### On the biaxial strain in the (001) plane required for a given mean nearest-neighbour distance of CaF2 (fluorite)

The task is to find the biaxial strain in the (001) plane at which the mean nearest-neighbour distance of CaF2 (fluorite) reaches 2.3739 Å, within 0.0030 Å. This is answered by calculations with PBEsol in Quantum ESPRESSO. The settings for which runs can be made are limited to -2.4, -1.2, 0, +1.2 and +2.4 %. Values between or beyond these cannot be calculated.

The initial calculation at 0 % yields 2.3462 Å. The current value is too low. It is known that stretching a crystal usually moves its atoms apart, so the search continues with +2.4 %, which yields 2.3743 Å. The result agrees with the target of 2.3739 Å within the tolerance, so the search is complete after two runs. By interpolation between the runs, a value of exactly 2.3739 Å corresponds to about +2.37 %.